## Determination of the biaxial strain in the (001) plane required for a given band gap of CaTiPb2O6 (P4mm)

Calculations with GLLB-SC, carried out in GPAW, are used to find the biaxial strain in the (001) plane at which CaTiPb2O6 (P4mm) has a band gap of 1.606 eV, to within 0.005 eV. Before these calculations, the structures were relaxed with r2SCAN. At settings other than -0.75, 0, +0.75 and +1.5 %, no runs could be done.

The calculation at +1.5 % serves as a starting point and gives 1.672 eV. Since the search began at an end of the range and the result there is too high, only one side of the range is left to examine. The calculation at +0.75 % gives 1.609 eV. This lies within the tolerance, and the search ends after two runs.